Biaxial strain in the (001) plane required for a target density in Al4As3P (Pmm2)

The question addressed is at which biaxial strain in the (001) plane the density of Al4As3P (Pmm2) comes to 3.276 g/cm³, within 0.005 g/cm³. It is answered with PBE calculations in CP2K 2026.2. Runs are possible only at the following settings: 0, +1, +2 and +3 %.

At 0 %, a value of 3.307 g/cm³ is obtained in the first run.

Because stretching a crystal usually lowers its density, and the value so far is too high, the search was moved to +2 %. A value of 3.242 g/cm³ was found.

By linear estimate, the target should be reached at about +1.0 %. The next run is therefore made at +1 %, which gives 3.273 g/cm³.

The tolerance is met, and the search is concluded after three runs.